Finding a crystal with a given volume per atom among crystals that contain indium

The question was which of 13 crystals that contain indium came to a volume per atom of 36.2 Å³, within 0.8 Å³. Candidates were calculated one after the other with HSE06 in the unnamed code. The table gives the known mean atomic mass of every candidate.

\begin{tabular}{lrr}
\hline
candidate & structure & mean atomic mass (u) \\
\hline
AlInAu2O4 & R-3m & 75 \\
ZnInPTe & R3m & 85 \\
In4BiSb3 & P-43m & 129 \\
Al5InAs6 & C222 & 58 \\
GaInHgTe4 & I-4 & 128 \\
In2Ir & I4/mcm & 141 \\
AlGaIn2As4 & R3m & 78 \\
CuInS2 & I-42d & 61 \\
InCuO2 & R-3m & 53 \\
Ga3InBBi5 & R3m & 138 \\
InAg & Pmma & 111 \\
AlIn3P4 & P3m1 & 62 \\
Y2Sc2InN5 & C2/m & 45 \\
\hline
\end{tabular}

Previous results for crystals that contain indium had shown that the volume per atom was mostly larger where the mean atomic mass was higher. This was used to pick candidates.

1. The search began with CuInS2. Result: 21.5 Å³.
2. Too low, so a crystal with a higher mean atomic mass was taken next: In4BiSb3 (mean atomic mass 129 u). It gave 35.9 Å³.

Its result lay within the tolerance, so this was the crystal looked for. The search ended after two runs.